Consider Al3Ga4InAs8 (Pm). Calculations with PET-OMat-S in UPET are used to find the share of As replaced by Sb at which its lattice parameter c equals 13.726 Å, to within 0.060 Å. The setting cannot be varied freely here, because results can be obtained at 0, 12.5, 50, 75 and 100 % and at no other values.

At 100 %, the starting point, the result is 14.722 Å. The value from the first run, made at an extreme setting, is too high. Because no setting lies further out on that side, the search must turn toward the others, and the next run, with 50 %, gives 14.198 Å. If the last two results are joined by a straight line, the target falls at about 5 %. We calculate at 0 %, the available setting nearest to it, and get 13.614 Å. A straight line through the last two runs reaches the target at about 10 %. The nearest available setting is 12.5 %, and it gives 13.766 Å. The result is within the tolerance of the target, so we stop here, having made four runs.